The aim was to find, among 10 films with (110) faces, a crystal whose electron affinity equals 2.011 eV to within 0.100 eV. Each candidate was calculated in turn using PBE in CP2K. The table below gives the band gap of every candidate as known from previous calculations.

\begin{tabular}{lrrr}
\hline
candidate & crystal structure & film & band gap (eV) \\
\hline
BN(110) & zinc blende & 5.1 Å & 2.604 \\
MgHfN2(110) & I-42d & 6.9 Å & 1.125 \\
SiGeO4(110) & I4\_1md & 6.5 Å & 2.560 \\
InCuSe2(110) & I-42d & 4.2 Å & 1.232 \\
AgInTe2(110) & I-42d & 9.3 Å & 0.996 \\
GeSiC2(110) & I-42d & 9.5 Å, H-capped & 2.219 \\
Na2BrF(110) & P4/mmm & 14.0 Å & 4.339 \\
BP(110) & zinc blende & 14.4 Å & 0.453 \\
Ga2Ag2S3O(110) & – & 8 Å, O at the surface & 1.088 \\
TiSnS4(110) & Imma & 10.2 Å & 0.787 \\
\hline
\end{tabular}

The selection relied on a trend seen in earlier results for films with (110) faces, in which a larger band gap usually accompanies a smaller electron affinity. For the first candidate, SiGeO4(110), the calculation gave 6.040 eV. Since the value was too high, Na2BrF(110) was calculated next, its band gap of 4.339 eV being larger. The result was 2.072 eV. As the value lies within the tolerance, this is the crystal sought, found after two runs.